**Searching crystals of space group I-42m for a given formation energy**

Which of 9 crystals of space group I-42m has a formation energy of -1.0697 eV/atom, within 0.1000 eV/atom? I calculate the formation energy with SevenNet-l3i5 in SevenNet 0.13.0, one candidate at a time. I start from the volume per atom of each candidate, known from earlier calculations:

```
candidate,volume per atom (Å³)
SrSn2PbO6,13.874
TiCu2HgS4,20.625
LaLuY2O6,15.041
Zr3HfO8,11.636
KAg2AsO4,16.229
CaHfAl2O6,9.910
Hf3NbO8,11.360
AgIO4,17.805
Rb3NaO12,18.584
```

Within crystals of space group I-42m, the earlier data show that a larger volume per atom usually means a higher formation energy. This guides which crystal I look at next.

I begin the search with Hf3NbO8 and obtain a formation energy of -3.1729 eV/atom.

Since the value is too low, I choose a crystal with a larger volume per atom, namely AgIO4 at 17.805 Å³. Its result is -0.0765 eV/atom.

A straight line through the last two results puts the target at a volume per atom of about 15.738 Å³. Of the crystals left, KAg2AsO4 comes nearest, with 16.229 Å³, and it gives -1.0174 eV/atom.

This candidate is the one I wanted, found after three runs.